**Controlling the mean nearest-neighbour distance of GeSb2Te3Se (R3m) with the biaxial strain in the (0001) plane: a worked exercise**

The task is to find the biaxial strain in the (0001) plane that brings the mean nearest-neighbour distance of GeSb2Te3Se (R3m) to 2.9586 Å, within 0.0020 Å. Each run is a calculation with rev-vdW-DF2 in VASP 6.6.1. The allowed settings are -1.6, -0.8, 0, +0.8 and +1.6 %, and no others.

We begin at −1.6 %. The result is 2.9339 Å. We have a value that is too low. It is known that stretching a crystal usually moves its atoms apart. That points the search toward 0 %. With 0 % we obtain 2.9500 Å. A linear estimate from the last two runs gives about +0.85 %. The nearest setting we can use is +0.8 %. There the value is 2.9581 Å. The value matches the target within the tolerance. The search is complete after three runs.

The table below lists all runs described above. They appear in the order in which they were made.

```
strain (%)	mean nearest-neighbour distance (Å)
-1.6	2.9339
0	2.9500
0.8	2.9581
```